We searched 11 arsenic-doped crystals that contain nitrogen for a substitution energy of 5.248 eV (within 0.200 eV). The substitution energy of each candidate was computed in turn with MACE-MPA-0 in MACE. The distance to the site's neighbours of each candidate is known from earlier calculations and is listed below.

| candidate | crystal structure | defect | mean distance to neighbours (Å) |
|---|---|---|---|
| Sc3InN2 | P6_3/mmc | As-doped, cell of 36 atoms | 2.5614 |
| Y4TaN5 | I4 | As-doped, cell of 40 atoms | 2.6227 |
| Ti2CN | I4_1/amd | As-doped, cell of 32 atoms | 2.3463 |
| TaNbN | P31m | As-doped, cell of 27 atoms | 2.4170 |
| TaN | WC type | As-doped, cell of 36 atoms | 2.4127 |
| Si2N2O | Cmc2_1 | As-doped, cell of 30 atoms | 2.2789 |
| AlIn5N6 | P3m1 | As-doped, cell of 48 atoms | 2.4925 |
| CuPN2 | I-42d | As-doped, cell of 40 atoms | 2.1705 |
| Hf4CN2 | I-4m2 | As-doped, cell of 35 atoms | 2.5035 |
| InN | wurtzite | As-doped, cell of 36 atoms | 2.5360 |
| ZrHfTiN3 | P3m1 | As-doped, cell of 24 atoms | 2.4853 |

In earlier results for arsenic-doped crystals that contain nitrogen, candidates with a larger distance to the site's neighbours mostly had a lower substitution energy, so we let the distance to the site's neighbours steer the search. The search starts with As-doped ZrHfTiN3, which gives 4.627 eV. Being below the target, this calls for a candidate with a smaller distance to the site's neighbours. As-doped TaNbN, at 2.4170 Å, gives 4.221 eV. Against expectation, the value for As-doped TaNbN moved away from the target, so the distance to the site's neighbours is only part of the picture. We continue nonetheless. To bring the result up, we pick a crystal with a smaller distance to the site's neighbours, namely As-doped Ti2CN (2.3463 Å), and obtain 5.140 eV. This is within the tolerance of the target value, so this crystal is the one we were looking for, found after three runs.